### Finding the biaxial strain in the (001) plane that gives CuSe2 (Pnnm) a target strain normal to the plane

Calculations with PBEsol in VASP are used to find out at which biaxial strain in the (001) plane the strain normal to the plane of CuSe2 (Pnnm) equals -1.697 %, to within 0.200 %. Calculations are possible at -1.6, -0.8, +0.8 and +1.6 %. Settings in between these values are not covered.

A first run is made at -0.8 %. It gives 0.950 %. The next setting follows from the fact that a crystal that is stretched in a plane usually gets thinner across it. Since the value so far is too high, the run is made at +1.6 %, and the result is -1.712 %. The search is complete after two runs, because this value is within the tolerance.